**Crystals of space group P-4m2 screened for effective hole mass**

The search looks among 8 crystals of space group P-4m2 for one with an effective hole mass of 0.135 mₑ ± 0.006 mₑ. Candidates are calculated one by one with r2SCAN+D3(BJ) in GPAW 26.7.0. Crystal structures were taken from earlier PBEsol relaxations. Earlier calculations already provide the band gap for each candidate. These values are:

```
candidate  band gap (eV)
MgCd3S4             2.03
Al3InP4             1.87
GaAlP2              1.91
ZnCd3S4             1.73
Al2BiAs             0.59
GaBP2               0.63
Ga3InP4             1.79
Cd3HgS4             1.08
```

Within crystals of space group P-4m2, earlier results link a larger band gap to a larger effective hole mass in most cases. Candidates are chosen with this in mind.

The search begins with MgCd3S4, which gives 0.459 mₑ. That is too high, so a crystal with a smaller band gap comes next: GaBP2, with a band gap of 0.63 eV. It gives 0.243 mₑ. Above target, so the search moves to Al2BiAs, with a smaller band gap (0.59 eV), and obtains 0.136 mₑ. This crystal meets the target of 0.135 mₑ, and the search stops here.